## Finding the volume per atom that gives Zn (Pm-3m) a target pressure

At which volume per atom does the pressure of Zn (Pm-3m) come to 7.2 GPa, within 0.5 GPa? Calculations with RPBE in the unnamed plane-wave code answer the question. A run is possible at 16.855, 17.622, 17.877, 18.388, 19.154, 19.92, 20.686 and 21.453 Å³, and at no setting in between or beyond.

The search begins at 20.686 Å³, which gives -2.4 GPa. Because the value is too low and a smaller volume means a higher pressure, the search chooses 17.877 Å³ next. That run returns 2.1 GPa. The result approaches the target but stops short, so we push on to 17.622 Å³ and get 4.2 GPa. The direction is right but the step is too small. A run further on, at 16.855 Å³, gives 7.1 GPa. With this result inside the tolerance, the search is complete.